# The minimum direct gap across crystals of space group Immm and the search for a desired value

Which of 10 crystals of space group Immm attains a minimum direct gap of 1.98 eV, within a tolerance of 0.08 eV? Candidates are calculated in turn, at the r2SCAN+rVV10 level in VASP.

From earlier work, the mean nearest-neighbour distance is available for each of the candidates, and is collected in the following table.

```
candidate  mean nearest-neighbour distance (Å)
Sc2AlN3                                 2.1286
Hf2GeSnO8                               1.9653
Li2PdO2                                 1.9441
SiGe2SnO8                               1.8445
SnPb2Se2S                               2.9711
Ag2PdO2                                 2.1366
CuBiO2                                  1.9156
Hf2SiSnO8                               1.9007
MgPb2S3                                 2.7398
MgCd2S3                                 2.6526
```

Which candidate to try is decided with reference to crystals of space group Immm, for which earlier work shows that a larger mean nearest-neighbour distance is mostly accompanied by a smaller minimum direct gap.

We begin with SiGe2SnO8, which gives 2.85 eV. The value lies above the target, and Ag2PdO2, whose mean nearest-neighbour distance of 2.1366 Å is larger, is tried next. The result is 1.11 eV. The two most recent results, taken as lying on a straight line, indicate a mean nearest-neighbour distance of approximately 1.9906 Å. Hf2GeSnO8, with 1.9653 Å, is closest to this and yields 2.71 eV. Of the candidates not yet calculated, Sc2AlN3, with a mean nearest-neighbour distance of 2.1286 Å, lies nearest to the linear estimate of 2.0435 Å. It gives 2.02 eV. The target of 1.98 eV is matched to within the tolerance, and the search among the crystals stops here.